Which of 10 films with (110) faces has an ionisation energy of 6.4 eV, within 0.1 eV? To find out, the ionisation energy is calculated for one candidate at a time with r2SCAN in VASP. Before the search begins, it helps to recall the band gap of each candidate, which earlier calculations have already provided. These values are given in the following table.

| candidate | crystal structure | film | band gap (eV) |
|---|---|---|---|
| BSbO4(110) | I4_1/amd | 8.9 Å | 2.1 |
| NbVO4(110) | I4_1md | 7.0 Å | 0.5 |
| CdGeAs2(110) | I-42d | 12.6 Å | 0.8 |
| Ag2O3(110) | Fdd2 | 12.1 Å | 0.2 |
| InAs(110) | zinc blende | 12.9 Å | 0.9 |
| Cs2SnCl6(110) | Fm-3m | 3.7 Å | 3.7 |
| GaSb(110) | zinc blende | 13.0 Å | 0.6 |
| BiVO4(110) | I4_1/amd | 5.2 Å | 3.6 |
| ThBaTe4(110) | C2/m | 5.7 Å | 1.4 |
| SnS2(110) | I-42d | 8.1 Å | 2.0 |

Earlier results for films with (110) faces show that those with a larger band gap mostly have a higher ionisation energy as well. This trend guides the choice of which candidate to try next.

Our first calculation is for BiVO4(110), and it returns an ionisation energy of 8.0 eV.

Since the value lies above the target, we turn to a crystal with a smaller band gap, namely BSbO4(110) with 2.1 eV, and obtain 8.5 eV.

The result for BSbO4(110) moved away from the target, against the rule of thumb, so the band gap is clearly not all that counts. The search continues nonetheless. Because the last value is too high, the next candidate should have a smaller band gap. Ag2O3(110), at 0.2 eV, is chosen and yields 6.4 eV.

This crystal is therefore the one the search was looking for.